r2SCAN calculations in VASP, one candidate at a time, are used to find which of 10 crystals of space group Cmc2_1 reaches an effective electron mass of 0.88 mₑ within 0.03 mₑ. Each candidate's band gap, taken from earlier calculations, is listed in the table.

```
candidate  band gap (eV)
Ga3As2P             1.29
Ba2YScSe5           1.91
Zn2CdSe3            1.57
Cd3TeSe2            0.71
Mg2PbSe2S           2.48
Zn2CdO3             0.66
Zn2CdTe3            1.58
ZnPbF4              4.95
Zn2CdS3             2.28
MgZn3O4             1.83
```

For crystals of space group Cmc2_1, earlier results link a larger band gap mostly to a larger effective electron mass. This guides the selection.

The calculation begins with Zn2CdSe3 and yields 0.12 mₑ. The result falls short of the target. Next is ZnPbF4, with a larger band gap of 4.95 eV, which yields 0.86 mₑ. This is the crystal sought, found after two runs.